## Searching crystals of four elements for a target transverse speed of sound

Which of 12 crystals of four elements has a transverse speed of sound of 3.1 km/s, within 0.1 km/s? We calculate the transverse speed of sound with PET-OMat-S in UPET, one candidate at a time. The mean nearest-neighbour distance of each candidate is known from earlier calculations and appears below.

| candidate | mean nearest-neighbour distance (Å) |
|---|---|
| CaY2TeSe3 (Pm) | 2.8942 |
| ZnCd2HgSe4 (Cm) | 2.5897 |
| GaIn4Sb4As (R-3m) | 2.9430 |
| Zr2TaWN2 (P4mm) | 2.2446 |
| Sc2AlInN4 (Cmmm) | 2.1829 |
| Ca3Ag3Sb2P (P-6) | 2.8733 |
| LiCuHgI4 (P222) | 2.6902 |
| Ti8Mn4BeOs3 (Pm-3m) | 2.6167 |
| Sc2Co3Ru3C2 (P-4m2) | 2.1233 |
| ZrHfTaN3 (P3m1) | 2.2364 |
| ZrHfNbN3 (P-3m1) | 2.2451 |
| HfTi2CN2 (P3m1) | 2.1747 |

Among crystals of four elements, earlier results show that a larger mean nearest-neighbour distance mostly goes with a lower transverse speed of sound. This guides the choice.

The candidate Ti8Mn4BeOs3 goes first and gives 2.9 km/s. Since the value is too low, we choose ZnCd2HgSe4, whose mean nearest-neighbour distance is smaller at 2.5897 Å. Its result is 1.7 km/s. For ZnCd2HgSe4, the value moves the wrong way. The mean nearest-neighbour distance alone does not settle the outcome. Since the value is too low, we choose ZrHfTaN3, whose mean nearest-neighbour distance is smaller at 2.2364 Å. Its result is 3.1 km/s. This crystal meets the target of 3.1 km/s. The search ends after three runs.